The question is which thickness of a hydrogen-capped film with (001) faces brings the minimum direct gap of Si2Ge (C2/c) to 1.39 eV, within 0.03 eV. Each run uses HSE06@PBE in GPAW. Structural relaxation used a different method, PBE. Runs can be made at 6.5, 9.7, 12.9 and 16.2 Å and at no other settings.

Starting at 9.7 Å gives 1.56 eV. The value exceeds the target, and the right direction is not yet clear. At 6.5 Å, the result is 1.89 eV.

The last step went the wrong way, so 12.9 Å, on the other side, is next. It gives 1.39 eV. This is within tolerance of the target, 1.39 eV, and the search ends after three runs.